Which of 11 crystals of space group P-3m1 has a Young's modulus of 98 GPa, to within 9 GPa? We calculate the Young's modulus for one candidate at a time, using MACE-MPA-0 in MACE 0.3.16.

Earlier calculations give the mean nearest-neighbour distance of each candidate, as listed in the table below.

| candidate | mean nearest-neighbour distance (Å) |
|---|---|
| WMo2O9 | 1.92 |
| TaVC | 2.11 |
| Sn3Te2S | 3.08 |
| YInCu2O4 | 1.95 |
| Cu5Pt | 2.57 |
| In2Ni3Au | 2.65 |
| Pb3SeS2 | 3.03 |
| SrCd2P2 | 2.76 |
| CsAu3Se2 | 2.72 |
| GaIn2SbAs2 | 2.82 |
| Nb8Al2C3N3 | 2.28 |

For crystals of space group P-3m1, earlier results indicate that mean nearest-neighbour distance and Young's modulus mostly run against each other. A larger mean nearest-neighbour distance tends to mean a smaller value of Young's modulus, and we let this steer the search. The search opens with Sn3Te2S, whose Young's modulus is 52 GPa. That falls short, so we pick a candidate with a smaller mean nearest-neighbour distance, namely SrCd2P2 (2.76 Å), which yields 75 GPa. A straight line through the last two results puts the target at a mean nearest-neighbour distance of about 2.44 Å. Of the candidates left, Cu5Pt comes nearest with 2.57 Å, and it gives 155 GPa. From a linear estimate through the last two results, the target should lie at a mean nearest-neighbour distance near 2.71 Å. Of the candidates still open, CsAu3Se2 at 2.72 Å is nearest. It gives 8 GPa. The straight line through the two latest results meets the target at a mean nearest-neighbour distance of about 2.63 Å. Among the remaining crystals In2Ni3Au, with 2.65 Å, is closest, and its result is 101 GPa. We have therefore found the crystal we were looking for, after five runs in total.